The runs below search 9 crystals with the half-Heusler structure for one with a formation energy of -0.78 eV/atom, within 0.03 eV/atom. Candidates are taken in turn, and each is calculated with revTPSS in VASP 6.6.1.

Values of the mean nearest-neighbour distance for all candidates, taken from earlier calculations, appear in the following table.

| candidate | mean nearest-neighbour distance (Å) |
|---|---|
| PtIrSi | 2.433 |
| CoPtSi | 2.358 |
| MnCoS | 2.328 |
| TiPtSi | 2.532 |
| PdPtSi | 2.453 |
| HfPtSi | 2.615 |
| MnCoTe | 2.501 |
| PtRhSi | 2.427 |
| ZrPtSi | 2.633 |

Among crystals with the half-Heusler structure, earlier results indicate that a larger mean nearest-neighbour distance mostly goes with a lower formation energy, so the search was steered by the mean nearest-neighbour distance of each candidate.

1. For ZrPtSi, the first crystal tried, the result is -0.99 eV/atom.
2. That result is too low, so the next candidate is a crystal with a smaller mean nearest-neighbour distance: TiPtSi, whose mean nearest-neighbour distance is 2.532 Å. It gives -0.89 eV/atom.
3. The last two results, joined by a straight line, point to a mean nearest-neighbour distance of about 2.421 Å. Since PtRhSi comes nearest among those left, with 2.427 Å, it is calculated next and gives -0.78 eV/atom.

That result matches the target of -0.78 eV/atom, so this crystal is the one that was sought.